Adjusting share of Cl replaced by I to reach a specified mean nearest-neighbour distance in KCl (rock salt)

Which share of Cl replaced by I gives KCl (rock salt) a mean nearest-neighbour distance of 3.135 Å, to within 0.020 Å? This is determined by calculations with PBEsol in VASP 6.6.1. The available settings are 0, 25, 50, 75 and 100 %, and runs at any other setting are not possible.

Starting at 50 % gives 3.352 Å.

Too high. To find the direction, a second run follows at 100 %, giving 3.507 Å.

The result moved further from the target, so the setting is changed the other way, to 25 %. It gives 3.250 Å.

Moving further the same way, to 0 %, gives 3.123 Å.

That meets the target of 3.135 Å. Search complete.

All runs from the text above, in order of execution, are collected in the table below.

```
share replaced (%)  mean nearest-neighbour distance (Å)
50                                                3.352
100                                               3.507
25                                                3.250
0                                                 3.123
```